Goal: find the biaxial strain in the (0001) plane at which the mean nearest-neighbour distance of Al3GaSb4 (R3m) reaches 2.6872 Å, within 0.0020 Å. Calculations with PET-OMat-S in UPET answer this. Runs are possible only at -1.5, -0.75, 0, +0.75 and +1.5 %.

Run one is at −1.5 % and gives 2.6707 Å. Current result too low, and stretching a crystal usually moves its atoms apart, so the search moves to −0.75 %. Result: 2.6833 Å. Not far enough yet. The next run, further along at 0 %, gives 2.6944 Å. Search ends without a match. 2.6872 Å lies between the results of the neighbours −0.75 % and 0 %, yet both miss the tolerance. −0.75 % comes closest at 2.6833 Å, and linear interpolation puts the target near −0.49 %.